Among 14 films with (11-20) faces, we seek one with an ionisation energy of 4.928 eV, allowing a deviation of 0.100 eV. Each candidate is calculated separately with HSE06, using VASP 6.6.1. Structural relaxation was done in a separate, earlier step with PBEsol, and the values here were computed on the resulting structures.

For each candidate, the band gap is already available from earlier calculations and is collected in the table that follows.

| candidate | crystal structure | film | band gap (eV) |
|---|---|---|---|
| BiP(11-20) | R3m | 12.2 Å | 0.480 |
| BN(11-20) | wurtzite | 5.1 Å | 5.377 |
| MgGeN2(11-20) | P3m1 | 9.6 Å | 1.973 |
| AlGaO3(11-20) | R3c | 9.8 Å | 3.937 |
| Ge3TeSeS(11-20) | P3m1 | 5.9 Å | 0.860 |
| KZnP(11-20) | – | 8 Å, K at the surface | 2.175 |
| Ge2SnS3(11-20) | P3m1 | 5.8 Å | 0.804 |
| Si2GeSn(11-20) | R3m | 6.1 Å, H-capped | 2.139 |
| ScAlN2(11-20) | P3m1 | 8.3 Å | 3.133 |
| HgTe(11-20) | wurtzite | 9.2 Å | 1.474 |
| Cd2AsBr(11-20) | P3m1 | 8.9 Å | 1.555 |
| TiSi3C4(11-20) | P3m1 | 7.8 Å | 1.575 |
| CdHgS2(11-20) | P3m1 | 6.2 Å | 2.645 |
| Mg3Te2S(11-20) | P-3m1 | 4.0 Å | 2.446 |

Among films with (11-20) faces, earlier results indicate that a larger band gap mostly goes with a higher ionisation energy, so the search was steered by the band gap of each candidate. For CdHgS2(11-20), the first crystal tried, the result is 6.508 eV. To bring the value down, the search turns to Ge2SnS3(11-20), which has a smaller band gap of 0.804 eV. Its result is 4.615 eV. A straight line through the last two results puts the target at a band gap of about 1.108 eV. Of the candidates left, Ge3TeSeS(11-20) comes closest, with 0.860 eV, and gives 4.875 eV. This crystal is the one that was looked for, and the search stopped here.